Among 15 crystals that contain selenium, we searched for one with a transverse speed of sound of 2.13 km/s, within 0.04 km/s, calculating the transverse speed of sound with PET-OMAD-S in UPET 0.3.1 for one candidate at a time.

The following table lists the candidates together with their volume per atom, taken from earlier calculations.

```
candidate	structure	volume per atom (Å³)
Cd4TeSe3	Cm	29.6
Zn3CdSe4	P-43m	23.7
SbSe3	P4/mmm	23.5
BeCd2SeS2	Imm2	21.8
MgZnSe2	P3m1	24.2
ZnCd3TeSe3	R3m	28.0
Zn3PbTeSe2S	Pm	26.1
Mg4TeSe3	Cm	27.8
CdHgTeSe	P3m1	31.4
Mg3SeS2	Imm2	23.7
Ca2TeSe	P4/mmm	28.3
MgZn3Se4	Cm	23.3
Cd4TeSeS2	Amm2	27.8
GeSn2Te2Se	P-3m1	27.6
Na8SeS3	Pm-3m	23.7
```

Candidates were chosen according to earlier findings for crystals that contain selenium, in which a larger volume per atom mostly accompanied a lower transverse speed of sound.

The first candidate was Mg4TeSe3, with a calculated transverse speed of sound of 1.91 km/s. To raise the result, we selected Zn3PbTeSe2S, whose volume per atom of 26.1 Å³ was smaller, and obtained 1.76 km/s. The value for Zn3PbTeSe2S did not follow the rule of thumb and lay further from the target. The volume per atom alone thus did not decide the outcome, and the search proceeded. To raise the result, we selected MgZn3Se4, whose volume per atom of 23.3 Å³ was smaller, and obtained 2.15 km/s. This crystal was therefore identified as the one sought, and the search ended after three runs.